### Finding the pressure that gives Co (hcp) the product of resistivity and mean free path we want

Our task is to find the pressure at which Co (hcp) has a product of resistivity and mean free path of 6.016 ×10⁻¹⁶ Ω m², within 0.006 ×10⁻¹⁶ Ω m². We shall do this by running PBEsol calculations in Quantum ESPRESSO. Runs are possible at 0, 2.5, 5, 7.5 and 10 GPa, and at no other settings in between or beyond these.

At 0 GPa, the first run comes out at 6.058 ×10⁻¹⁶ Ω m². Our first run sat at one end of the range of settings, and the value it gave was too high. The only way forward is towards the other end, so we try 5 GPa next and obtain 6.017 ×10⁻¹⁶ Ω m². This is within the tolerance, so the search ends here.